**Tuning the band gap of WTeS (single layer) by share of W replaced by Mo**

This search looks for the share of W replaced by Mo that gives WTeS (single layer) a band gap of 1.06 eV, within 0.01 eV. All runs use PBE in CP2K. The choice is limited to 0, 25, 50, 75 and 100 %. Runs at other settings are not possible.

At 100 %, the first calculation gives 0.83 eV.

An extreme setting was used for the first run. The value it gave was too low. The search can only move one way from there. 75 % came next. It gave 0.88 eV.

The change was in the right direction. A further step to 50 % gives 0.93 eV.

Right direction, too short a step. Next: 25 %. Result: 0.99 eV.

The last step went the right way but not far enough. The next run is at 0 %. It gives 1.06 eV.

The target was 1.06 eV. This result is within the tolerance. No further runs are needed.

Below is the full list of runs, kept in the order they were made.

```
share replaced (%),band gap (eV)
100,0.83
75,0.88
50,0.93
25,0.99
0,1.06
```